Using PET-OMAD-S in UPET, we searched for the share of Pd replaced by Pt at which PdTe2 (CdI2 type) has a volume per atom of 23.86 Å³, within 0.04 Å³. Only 0, 33.3, 66.7 and 100 % are available as settings for the runs.

Starting at 66.7 %, we obtain 24.02 Å³.
The value exceeds the target. A second run at 100 % gives 24.46 Å³.
Since the result moved away from the target, we tried 0 % instead. It gives 23.75 Å³.
The target lies between the results at 0 % and 66.7 %. The next run is at 33.3 %, between the two. It gives 23.87 Å³.
This meets the target within the tolerance. The search required four runs.
The exact value of 23.86 Å³ corresponds to about 30.5 %, interpolated between the runs.